Which of the crystals of space group P4/mmm that contain gallium has the wanted Fermi velocity

The target was a Fermi velocity of 6.35 ×10⁵ m/s, within 0.20 ×10⁵ m/s. The candidates were 10 crystals of space group P4/mmm that contain gallium. I calculated one at a time, with PBE in GPAW.

From earlier calculations, the candidates have the following volumes per atom.

| candidate | volume per atom (Å³) |
|---|---|
| GaAgTeSe | 23.180 |
| GaAuTeSe | 23.013 |
| GaSb | 24.171 |
| GaCo2Sn | 13.897 |
| GaCuTeSe | 20.959 |
| MnGa | 13.490 |
| TiZnGa2 | 15.354 |
| Ga2Pt | 17.643 |
| Ga2Fe | 14.986 |
| GaCuSe2 | 18.845 |

Among crystals of space group P4/mmm that contain gallium, a larger volume per atom mostly goes with a higher Fermi velocity. That guides the choice here. First up was GaCo2Sn. The result was 4.69 ×10⁵ m/s. Too low. Next was Ga2Pt, with a larger volume per atom of 17.643 Å³. The result was 7.73 ×10⁵ m/s. A linear estimate from the last two results points to a volume per atom near 15.943 Å³. The closest remaining candidate is TiZnGa2 (15.354 Å³). The result was 6.42 ×10⁵ m/s. That matches 6.35 ×10⁵ m/s within the tolerance. This is the one. It took three runs.